Minimum direct gap of Mg2Al3GaO8 (Cm) as a function of strain along [010] under uniaxial stress

At which strain along [010] under uniaxial stress does the minimum direct gap of Mg2Al3GaO8 (Cm) come to 3.34 eV, within 0.01 eV? Calculations with LDA, performed in SIESTA 5.4.2, are used to answer this. All crystal structures had been relaxed with PBEsol before the present calculations were made. Calculations are available only at the following settings: -2.4, -1.2, 0, +1.2 and +2.4 %.

The starting point is 0 %. The result there is 3.40 eV.

With the value too high and only one run available, the correct direction is unknown. A run at +1.2 % gives 3.37 eV.

From a straight line through the previous two points, the target should be reached at roughly +2.4 %. The next run, at +2.4 %, gives 3.34 eV.

This satisfies the tolerance, and the search is concluded.